## Selection among crystals of space group R-3m by volume per atom

This section describes a search among 13 crystals of space group R-3m for one whose volume per atom equals 17.60 Å³, within 0.70 Å³. Each candidate is calculated individually with PBE in VASP 6.6.1.

The following table lists the candidates and their known mean atomic mass.

```
candidate  mean atomic mass (u)
Hf4Br                       159
Au2I                        174
Zn2CdSe3                     80
Si3Br                        41
HfSbH5                       44
SbS5                         47
Li3Mg3H2                     12
B4N3                         12
Mg3CdSe4                     63
KH2                          14
VMo3S8                       50
Be2H3Br                      17
Al2Cd3P4                     57
```

Earlier results for crystals of space group R-3m show that those with a higher mean atomic mass mostly have a larger volume per atom. This relation is used to guide the choice of candidates. For Al2Cd3P4, the first crystal considered, the calculation gives 25.88 Å³. The target has been exceeded, which calls for a lower mean atomic mass. The next candidate is Li3Mg3H2, with 12 u, and the result is 17.44 Å³. This is the crystal that was sought, and the search concludes here.